Selection among elemental crystals of a crystal with a prescribed shear modulus

Among 11 elemental crystals, a crystal is sought whose shear modulus is 30.9 GPa, to within 2.0 GPa. For this purpose the shear modulus is calculated candidate by candidate with PET-OMAD-S using UPET 0.3.1. From earlier calculations, the mean nearest-neighbour distance is known for each of the candidates. The table below gives these values.

| candidate | structure | mean nearest-neighbour distance (Å) |
|---|---|---|
| Si | I4/mmm | 2.3385 |
| Pd | P6_3/mmc | 2.7300 |
| Si | C2/m | 2.3372 |
| Ta | bcc | 2.8417 |
| Li | hcp | 3.0518 |
| Ru | fcc | 2.6642 |
| Hf | hcp | 3.0935 |
| Ti | P6/mmm | 2.6696 |
| Sr | fcc | 4.1889 |
| Ge | Ia-3 | 2.4505 |
| Cu | R-3m | 2.5181 |

In earlier results for elemental crystals, the shear modulus mostly falls as the mean nearest-neighbour distance rises, a larger mean nearest-neighbour distance going with a lower shear modulus. This trend guides the selection.

As the first candidate, Si (C2/m) is taken. Its shear modulus comes out as 47.4 GPa. Since the value exceeds the target, a candidate with a larger mean nearest-neighbour distance is chosen, namely Cu (2.5181 Å). The calculation yields 53.0 GPa. The result for Cu moved away from the target, contrary to the rule of thumb, so the mean nearest-neighbour distance evidently does not account for everything. The search is continued. Since the value exceeds the target, a candidate with a larger mean nearest-neighbour distance is chosen, namely Pd (2.7300 Å). The calculation yields 31.9 GPa. This crystal meets the target of 30.9 GPa within the tolerance and is thus the one that was sought. The search required three runs.